The target is a mean nearest-neighbour distance of 2.956 Å for Sr2IBr3 (P-6m2), with a tolerance of 0.002 Å. Runs with PET-OMAD-S+D3(BJ) in UPET are made at different values of the biaxial strain in the (10-10) plane until it is met. No settings other than 0, +0.75, +1.5 and +2.25 % can be run.

The search begins at 0 %, which yields 2.942 Å. So far the value is too low. The relevant fact is that stretching a crystal usually moves its atoms apart. Accordingly, +0.75 % is tried next. Its result is 2.955 Å. This meets the target of 2.956 Å within the tolerance. Two runs were needed in total.